**Finding the biaxial strain in the (0001) plane that gives WMoTe4 (P-6m2) a wanted mean nearest-neighbour distance**

Calculations with rev-vdW-DF2 in VASP are used to determine the biaxial strain in the (0001) plane at which the mean nearest-neighbour distance of WMoTe4 (P-6m2) comes to 2.725 Å, within a tolerance of 0.001 Å. The settings available for the runs are limited to -2.4, -1.6, -0.8 and 0 %.

Starting at 0 %, we obtain 2.734 Å. The result up to this point is too high. It is known that stretching a crystal usually moves its atoms apart, so the setting has to be shifted accordingly, and with −0.8 % the calculation gives 2.729 Å.

A straight line through the last two runs reaches the target at about −1.44 %. The nearest available setting is −1.6 %, and there the result is 2.725 Å. With this result inside the tolerance, the search stops, having taken three runs in total.